**Locating a target band gap for FeS2 (Pnnm) by scanning the strain along [001] under uniaxial stress**

This work finds, by r2SCAN calculations with GPAW, the strain along [001] under uniaxial stress for which the band gap of FeS2 (Pnnm) equals 1.278 eV to within 0.008 eV. The accessible settings are limited to -0.8, 0, +0.8 and +1.6 %.

The first run, at 0 %, gives 1.299 eV. The value exceeds the target. Since a single run gives no direction, we try +1.6 % next, obtaining 1.386 eV. Since the previous step moved away from the target, the search turns to -0.8 %, yielding 1.261 eV. The search ends without a match. Results for -0.8 % and 0 %, which are adjacent settings, bracket the target of 1.278 eV, but both fall outside the tolerance. Of the two, -0.8 % comes closest at 1.261 eV. Linear interpolation places the target near -0.44 %.